At which biaxial strain in the (0001) plane does the density of Mo3SnS8 (P-6m2) reach 4.793 g/cm³, within 0.007 g/cm³? rev-vdW-DF2 calculations in VASP answer this. You can run the calculation at -0.5, 0, +0.5 and +1 %, but at no other setting.

At 0 %, the first result is 4.853 g/cm³.

The value so far is too high. Since stretching a crystal usually lowers its density, the next setting is +1 %, which gives 4.780 g/cm³.

The target lies between the results at 0 % and +1 %, so the next run is at +0.5 %: 4.816 g/cm³.

Between the neighbouring settings +0.5 % and +1 % the result passes 4.793 g/cm³, yet both miss the tolerance. The nearer is +1 % at 4.780 g/cm³, and interpolating between them gives roughly +0.82 %.